At which biaxial strain in the (10-10) plane does the in-plane stress of YB2 (P6/mmm) come to 5.4 GPa, within 0.5 GPa? This is answered with calculations using PET-MAD-S 1.6 in UPET. The choice is limited to -1.5, -0.75, +0.75 and +1.5 %, because runs were possible only at these settings.

The first run, at +0.75 %, gives 2.7 GPa. Up to this point the value was too low. It is known that more stretching needs more tensile stress, so the search moved to +1.5 % and obtained 5.2 GPa. The result lies close enough to 5.4 GPa to count as a match, and the search stopped here.